At which pressure does the minimum direct gap of Se2C (Pa-3) reach 3.8 eV, within 0.1 eV? Calculations with GLLB-SC in GPAW 26.7.0 are used to find it. The structures used here come from an earlier relaxation with r2SCAN+rVV10. The choice of setting is restricted to 0, 0.5, 1, 1.5 and 2 GPa.

The first run, at 1.5 GPa, gives 3.3 eV. The value is too low, and a single point gives no direction. A second run at 2 GPa gives 3.2 eV. The direction was wrong. Going to the other side, at 1 GPa, gives 3.4 eV. Moving further the same way, to 0 GPa, gives 3.7 eV. The target of 3.8 eV is reached at 0 GPa, with 3.7 eV, after four runs.